The task is to find, among 11 crystals of space group P4/mmm, a crystal whose density is 7.6 g/cm³ within 0.1 g/cm³. The calculations use SevenNet-l3i5 in SevenNet. They are done one candidate at a time.

We already know the mean atomic mass of every candidate. It is listed below:

```
candidate,mean atomic mass (u)
TiInCo2N,58.91
Al2CoAg,55.19
Sr2TiTaO6,50.01
KCuF2,35.16
NbAl5CuW,59.40
Sn3PbSeS3,92.31
CoNi3Si8,38.31
Ba3TaRu2O9,62.60
CdPd,109.41
Al2CoRh,53.95
Sr3Ti2SnO9,41.42
```

Earlier results on crystals of space group P4/mmm help here. Where the mean atomic mass is higher, the density is mostly higher. The next candidate is chosen on this basis. We calculate Al2CoAg first. Its density is 6.5 g/cm³. The last result is too low. So the next candidate has a higher mean atomic mass: Ba3TaRu2O9, at 62.60 u. It gives 7.6 g/cm³. This crystal is the one sought. The search took two runs.